For BaSrRu2O6 (Imm2), we seek the pressure at which the lattice parameter b comes to 7.65 Å within 0.01 Å, using PBEsol calculations in VASP 6.6.1. Calculations are available only at 0, 5, 10 and 20 GPa, so the answer must be chosen from these settings.

The first run, at 0 GPa, gives 7.89 Å. It is known that pressure usually shortens the lattice parameters. The present value is too high, so the search moves to 5 GPa and obtains 7.82 Å. A straight line through the two latest results gives about 17.1 GPa for the target. The nearest available setting, 20 GPa, yields 7.65 Å. This meets the target: at 20 GPa, the value is 7.65 Å, found after three runs.